## Finding a crystal with a given mean nearest-neighbour distance among crystals that contain sodium

Which of 14 crystals that contain sodium comes to a mean nearest-neighbour distance of 2.1177 Å, within 0.0400 Å, is found by calculating the candidates one after another with PET-OMAD-S in UPET.

The mean atomic mass needs no new calculation, since it is known for every candidate. Here it is.

| candidate | structure | mean atomic mass (u) |
|---|---|---|
| Na2Te | antifluorite | 58 |
| NaPdPSe4 | I4/mcm | 68 |
| KNa7Se4 | P-43m | 43 |
| NaAg3I4 | P-43m | 107 |
| Na2PdC2 | P-3m1 | 35 |
| NaCuMoN2 | P-4m2 | 42 |
| CsRbNaYCl6 | F-43m | 54 |
| NaBiS2 | I4_1/amd | 74 |
| NaLiZn3Te4 | P-43m | 82 |
| NaAlH4 | I4_1/a | 9 |
| Na3ScCl6 | P2_1/c | 33 |
| NaB | P6_3/mmc | 17 |
| NaLiS2 | P6_3/mmc | 24 |
| NaScPd2 | P4/mmm | 70 |

The choice of candidates is guided by what earlier results show for crystals that contain sodium: a higher mean atomic mass usually comes with a larger mean nearest-neighbour distance.

First in line is NaLiS2, with a result of 2.4249 Å. Too high, so we move to a lower mean atomic mass. The choice is NaAlH4, whose mean atomic mass is 9 u, and its result is 1.7619 Å. A linear estimate from the two latest results suggests a mean atomic mass of roughly 17 u. Among those not yet tried, NaB is nearest, with 17 u. Its result is 2.1392 Å. The target of 2.1177 Å has now been reached closely enough, and this crystal ends the search after three runs.